The question is which biaxial strain in the (0001) plane brings the basal-plane lattice thermal conductivity at 300 K of AlGa2N3 (P3m1) to 116 W/(m K), within 2 W/(m K). Runs with PBEsol in VASP are used to find it. The available runs cover the settings -1, 0, +1 and +2 %. No other setting can be run.

The first run, at 0 %, gives 145 W/(m K). Since the value is too high and one run gives no direction, the next run is at +2 %. It yields 115 W/(m K). This value is within the tolerance. The search ends after two runs. Between the runs, the value 116 W/(m K) is crossed at about +1.93 %, according to interpolation.